From a set of 11 silver-doped crystals, a crystal with a change in volume per atom of 3.105 %, allowing a deviation of 0.200 %, is to be found. Each candidate is calculated individually in VASP at the PBE level.

The distance to the site's neighbours of each candidate, known from earlier calculations, is listed below.

```
candidate,crystal structure,defect,mean distance to neighbours (Å)
MgF2,rutile,"Ag-doped, +1.5% biaxial strain in the (001) plane, cell of 24 atoms",2.221
Mg3ZnO4,Pm-3m,"Ag-doped, cell of 32 atoms",2.273
LaRu2Si2,I4/mmm,"Ag-doped, cell of 25 atoms",2.545
Au,bcc,"Ag-doped, cell of 32 atoms",2.865
Mg7Ti,P-6m2,"Ag-doped, cell of 24 atoms",3.088
CoRu2Sn,Heusler,"Ag-doped, cell of 32 atoms",2.744
Ca2Sn,Pnma,"Ag-doped, cell of 24 atoms",3.093
Cu3Sn2Bi,P-3m1,"Ag-doped, cell of 36 atoms",2.728
CaF2,Pnma,"Ag-doped, cell of 24 atoms",2.361
MgHgPtSi,P6_3mc,"Ag-doped, cell of 32 atoms",2.871
NiSi,Pnma,"Ag-doped, cell of 32 atoms",2.602
```

Candidates are selected using a trend found in earlier results for silver-doped crystals: those with a larger distance to the site's neighbours mostly have a smaller change in volume per atom.

The search starts with Ag-doped LaRu2Si2, which gives 0.534 %.

This result is below the target, so a crystal with a smaller distance to the site's neighbours is taken next: Ag-doped MgF2, whose distance to the site's neighbours is 2.221 Å. It gives 3.026 %.

The target is thereby met within the tolerance, and this crystal is taken as the one looked for.